Finding the biaxial strain in the (001) plane that gives NiGe (Pnma) the wanted density

I need the biaxial strain in the (001) plane at which NiGe (Pnma) has a density of 8.18 g/cm³, with a tolerance of 0.01 g/cm³. To find it I ran PBEsol calculations in GPAW 26.7.0 at several settings. For this check, calculations are possible at 0, +1, +2 and +3 % only, and I cannot add intermediate settings.

Starting point: 0 %, with a result of 8.31 g/cm³. Status: the value is too high. From physics, stretching a crystal usually lowers its density. I therefore ran +1 % next, which returned 8.24 g/cm³. A linear estimate from the last two points puts the target near +1.9 %. I ran the closest setting, +2 %, and got 8.18 g/cm³. This value is acceptable, and I stopped the search.